Calculations with LDA in SIESTA are used to search 13 crystals that contain tantalum for an effective hole mass of 2.094 mₑ, within 0.100 mₑ. One candidate is calculated at a time.

Earlier calculations provide the band gap for each candidate. These values are given in the following table.

\begin{tabular}{lrr}
\hline
candidate & structure & band gap (eV) \\
\hline
TaNbO5 & Pmn2\_1 & 1.7 \\
CsRb2TaO8 & I-42m & 3.3 \\
Ca2TaBiO6 & I4/m & 2.5 \\
TaNb3N4O4 & Cm & 1.7 \\
Ta2O5 & C2/c & 3.1 \\
Li7TaS6 & R3 & 1.1 \\
TaAgO3 & cubic perovskite & 1.7 \\
BaTaNO2 & P4mm & 0.6 \\
TaBiC2 & R3m & 0.7 \\
TaV2SbO10 & Pm & 1.3 \\
TaVO5 & P2/m & 1.0 \\
CaTaNO2 & P4mm & 1.1 \\
Ba3Ta2PbO9 & P-3m1 & 2.5 \\
\hline
\end{tabular}

Previous results for crystals that contain tantalum suggest that a larger band gap is mostly accompanied by a larger effective hole mass. The next candidate is chosen on this basis.

For BaTaNO2, the first candidate, the calculated effective hole mass is 0.468 mₑ.

To raise the result, the next crystal has a larger band gap: TaNbO5, at 1.7 eV. Its calculation gives 2.153 mₑ.

This is the crystal that was sought, and the search ends.